# Selecting one of the films with (100) faces by its minimum direct gap

Which of 11 films with (100) faces has a minimum direct gap of 0.49 eV, within 0.06 eV? The minimum direct gap is calculated for one candidate at a time with PBE in VASP.

The candidates and their mean nearest-neighbour distance, as found in earlier calculations, are as follows.

```
candidate        crystal structure    film  mean nearest-neighbour distance (Å)
Ga6AsP5(100)                    C2  11.8 Å                                 2.37
HfSnO4(100)                   C2/m   5.3 Å                                 2.05
ZrTiO4(100)                   C2/m  10.3 Å                                 1.98
Al2GaSb2As(100)               Imm2   6.4 Å                                 2.55
Te5Se(100)                      P2  17.4 Å                                 2.75
Ga2O3(100)                    C2/m   6.1 Å                                 1.89
Li2AgSb(100)                  Cmcm   8.1 Å                                 2.75
Na2BiSbO4(100)                  C2  11.8 Å                                 2.12
AlGaWO6(100)               P-42_1m   6.9 Å                                 1.84
LaAlO3(100)                 I4/mcm  10.8 Å                                 1.99
TiGeO4(100)                   Cmmm  13.0 Å                                 1.87
```

Among films with (100) faces, a larger mean nearest-neighbour distance has mostly gone with a smaller minimum direct gap in earlier results, and the search uses this as a guide.

1. Starting with Ga6AsP5(100), the minimum direct gap comes out at 1.12 eV.
2. Since the value is too high, the search turns to a larger mean nearest-neighbour distance, choosing Al2GaSb2As(100) (2.55 Å). It gives 0.55 eV.

This crystal is the one that was looked for, so the search ends after two runs.